This section searches 10 crystals of space group P2_1/c for a minimum direct gap of 2.09 eV, with a tolerance of 0.08 eV. The minimum direct gap of each candidate is computed in turn with VASP 6.6.1 at the LDA level. Structural relaxation had been carried out beforehand with PBE+D3(BJ). Each candidate is listed below with its known mean atomic mass.

\begin{tabular}{lr}
\hline
candidate & mean atomic mass (u) \\
\hline
TaCl5 & 59.70 \\
AsCl5 & 42.03 \\
As2O3 & 39.57 \\
CuTe2I & 111.41 \\
PCl5 & 34.70 \\
NaNbCl6 & 41.07 \\
As2S3 & 49.20 \\
NbCl5 & 45.03 \\
CuTe2Br & 99.66 \\
CuTe2Cl & 88.55 \\
\hline
\end{tabular}

Earlier results for crystals of space group P2_1/c show that those with a higher mean atomic mass mostly have a smaller minimum direct gap. This was used to guide the choice. PCl5 is calculated first. Its minimum direct gap is 2.29 eV. The result is too high, so a crystal with a higher mean atomic mass is chosen next: NaNbCl6, with 41.07 u. It gives 2.13 eV. The search ends here, as this crystal fits the target. In total, two runs were made.